# Finding the pressure that gives LaAl2BiO6 (P4_2/mcm) its wanted volume per atom

The task: find the pressure that gives LaAl2BiO6 (P4_2/mcm) a volume per atom of 10.53 Å³, within 0.04 Å³. We use PBEsol in the unnamed plane-wave code. The available runs use 0, 4, 8, 12 and 16 GPa, and nothing lies in between.

A first run at 0 GPa returns 10.74 Å³. The current result is too high. Since pressure lowers the volume per atom, the next run moves to 8 GPa, which gives 10.34 Å³. A linear estimate gives about 4.2 GPa. Since 4 GPa is the nearest available setting, we run it and get 10.53 Å³. That is close enough to the target of 10.53 Å³, and the search ends here.